Tuning the volume per atom of CoNi2RuSi8 (R-3m) by pressure

Calculations (PBEsol, the unnamed code) are used to find at which pressure the volume per atom of CoNi2RuSi8 (R-3m) equals 13.011 Å³, to within 0.040 Å³. Runs are possible only at the following settings: 0, 3, 6, 9 and 12 GPa.

The first run is made at 0 GPa. Result: 13.250 Å³.

The value so far is too high. Since pressure lowers the volume per atom, the next setting was taken on the side this indicates: 3 GPa, which gave 13.032 Å³.

The result lies within the tolerance of the target, so the search was ended after two runs.